# The biaxial strain in the (010) plane at which CoNi2Pd (Pmm2) reaches a target density of states near the Fermi level

The task is to set the biaxial strain in the (010) plane so that the density of states near the Fermi level of CoNi2Pd (Pmm2) is 1.370 states/eV per atom, give or take 0.005 states/eV per atom. We use PBEsol calculations in GPAW. The runs are limited to -2.4, -1.2, 0, +1.2 and +2.4 %.

The first result, at -2.4 %, is 1.337 states/eV per atom. The search started at one end of the range, and the result was too low. That leaves only the settings on one side. I chose -1.2 % for the next run. The result was 1.372 states/eV per atom. This result is within the tolerance. The search took two runs in total. An interpolation between the runs puts the exact value of 1.370 states/eV per atom at about -1.27 %.